### Finding the pressure that gives AlB3P2N2 (P3m1) a chosen lattice parameter c

We want the lattice parameter c of AlB3P2N2 (P3m1) to come to 12.2180 Å, give or take 0.0050 Å, by changing the pressure. Each run is a calculation with PBE+D3(BJ) in VASP 6.6.1. Only the following settings are available for runs: 0, 0.5, 1 and 1.5 GPa.

The run at 0 GPa comes first and gives 12.2837 Å. Here pressure usually shortens the lattice parameters. With the value so far too high, that places the next run at 1 GPa, and the result there is 12.2164 Å.

The value falls within the tolerance, so no further runs are needed. In all, the search took two runs. Interpolated between the runs, the value would equal 12.2180 Å at roughly 0.976 GPa.